## The mean nearest-neighbour distance of TiTaNb2O8 (Pm) as a function of biaxial strain in the (010) plane

Our task is to find the biaxial strain in the (010) plane that brings the mean nearest-neighbour distance of TiTaNb2O8 (Pm) to 1.9769 Å, within 0.0009 Å. Each trial is a calculation with PBEsol, run in VASP. The available settings are limited to -1.6, -0.8, 0, +0.8 and +1.6 %. Other settings cannot be computed.

We start at 0 %. The result is 1.9813 Å.

Here the result is too high. Since stretching a crystal usually moves its atoms apart, we can tell where to look rather than guess. The next run uses −1.6 %, and it yields 1.9716 Å.

A linear estimate from the last two runs puts the target at about −0.73 %. The closest setting we can use is −0.8 %, and it gives 1.9766 Å.

That value is near enough to the target, so we stop after three runs.